## Biaxial strain in the (001) plane as a control on the volume per atom of HfTi2O5 (Cm)

We sought the biaxial strain in the (001) plane at which the volume per atom of HfTi2O5 (Cm) reached 12.37 Å³ to within 0.03 Å³, using MACE-MPA-0 calculations in MACE 0.3.16. The available runs covered -2.4, -1.2, 0, +1.2 and +2.4 % and no other settings.

Starting at 0 %, we obtained 12.19 Å³. Because stretching a crystal usually gives it more volume, and the value so far was too low, we moved to +2.4 %. It gave 12.59 Å³. A linear estimate from the last two runs put the target near +1.1 %, so we ran at +1.2 %, the closest setting available. It gave 12.38 Å³. That result lay close enough to the target of 12.37 Å³, so no further runs were made.